This search goes through 15 films with (010) faces that contain selenium to find one whose ionisation energy is 5.41 eV, within 0.06 eV. Candidates are run one at a time with r2SCAN in GPAW. The following table gives the band gap for each candidate, as obtained in earlier calculations.

| candidate | crystal structure | film | band gap (eV) |
|---|---|---|---|
| MgCd2Te2Se(010) | Cm | 11.2 Å | 2.1 |
| ZnCdSe2(010) | Pmc2_1 | 14.4 Å | 1.7 |
| Zn5Te4Se(010) | Cm | 8.5 Å | 2.3 |
| Cd3Se2S(010) | Cmc2_1 | 3.7 Å | 2.2 |
| Tl3AsSe2S(010) | Cm | 9.6 Å | 1.6 |
| Cd2Pb3Se5(010) | C2/m | 12.0 Å | 1.2 |
| ZrHfSe4(010) | P2_1/m | 4.0 Å | 1.8 |
| ZnCu2GeSe2S2(010) | Pmn2_1 | 13.2 Å | 0.9 |
| Cd5Se2S3(010) | Cm | 4.2 Å | 2.4 |
| Pb5Se2S3(010) | Immm | 6.1 Å | 1.8 |
| Cd3SeS2(010) | Imm2 | 18.8 Å | 1.5 |
| ZnCd2Te2Se(010) | Imm2 | 6.6 Å | 1.5 |
| Sn3Te2Se(010) | C2/m | 13.1 Å | 0.7 |
| Cd4TeSeS2(010) | Cm | 10.7 Å | 1.8 |
| Ag4TeSe(010) | Pc | 8.7 Å | 0.8 |

To choose the next candidate, the workflow relies on earlier results for films with (010) faces that contain selenium: in these, a larger band gap mostly comes with a higher ionisation energy. The first candidate is Cd5Se2S3(010), and its ionisation energy comes out as 6.11 eV. The result is above the target. We move to a crystal with a smaller band gap, ZrHfSe4(010) at 1.8 eV, and obtain 6.24 eV. The result for ZrHfSe4(010) moved away from the target, against the rule of thumb, so the band gap is not all that counts. The search goes on. Since the value is too high, we pick ZnCu2GeSe2S2(010), whose band gap is smaller at 0.9 eV. The calculation gives 5.01 eV. Fitting a straight line to the last two results places the target at a band gap of about 1.2 eV. Cd2Pb3Se5(010), at 1.2 eV, is the closest of those left, and its result is 4.80 eV. The result for Cd2Pb3Se5(010) does not follow the rule of thumb and moves away from the target. We keep in mind that the band gap is not the only factor and go on. Since the value is too low, we pick ZnCdSe2(010), whose band gap is larger at 1.7 eV. The calculation gives 5.84 eV. Too high, so we choose a smaller band gap. The next candidate is ZnCd2Te2Se(010) (1.5 eV), which gives 5.40 eV. Since this matches 5.41 eV within the tolerance, the search ends with this crystal.